### Tuning the mean nearest-neighbour distance of HgPbO3 (R32) by biaxial strain in the (0001) plane

Here we look for the biaxial strain in the (0001) plane at which the mean nearest-neighbour distance of HgPbO3 (R32) equals 2.2164 Å, within 0.0010 Å, based on PBEsol calculations in CP2K 2026.2. Runs are available only at the following settings: -2, -1, 0, +1 and +2 %.

A first run at 0 % yields 2.2293 Å. The value so far is too high. Since stretching a crystal usually moves its atoms apart, the next setting to try is -1 %, and it gives 2.2208 Å. The direction was right, but the step was too small. At -2 %, further along, the result is 2.2136 Å. The search ends without a match. Settings -2 % and -1 % are neighbours, and the target of 2.2164 Å falls between their results, yet both miss the tolerance. The nearer one is -2 %, which gives 2.2136 Å. Drawing a straight line between the two results puts 2.2164 Å at roughly -1.6 %.